### Crystals of the NiAs type that contain sulfur: looking for a chosen lattice parameter a

Among 10 crystals of the NiAs type that contain sulfur, we want one whose lattice parameter a comes to 3.54 Å, within 0.03 Å. Calculations run one candidate at a time with PBEsol in GPAW.

We already have the mean atomic mass for all candidates, as listed below.

```
candidate  mean atomic mass (u)
PtS                       113.6
PbS                       119.6
SnS                        75.4
YS                         60.5
BaS                        84.7
CoS                        45.5
NiS                        45.4
TiS                        40.0
ZnS                        48.7
MoS                        64.0
```

Among crystals of the NiAs type that contain sulfur, a higher mean atomic mass has mostly gone with a larger lattice parameter a in earlier results. We use that to guide the choice.

The search begins with PtS. Its lattice parameter a is 3.69 Å.

The value lies above the target, and BaS, whose mean atomic mass of 84.7 u is lower, is tried next. The result is 4.39 Å.

This time the rule of thumb did not hold: BaS took us further from the target. So the mean atomic mass is not all that matters here. The search goes on. Being too high, this points towards a lower mean atomic mass. The candidate TiS, with a mean atomic mass of 40.0 u, gives 3.21 Å.

Drawing a straight line through the last two points, the target should sit at a mean atomic mass near 52.5 u. The closest remaining candidate is ZnS at 48.7 u, which gives 3.56 Å.

This crystal meets the requirement, which finishes the search after four runs.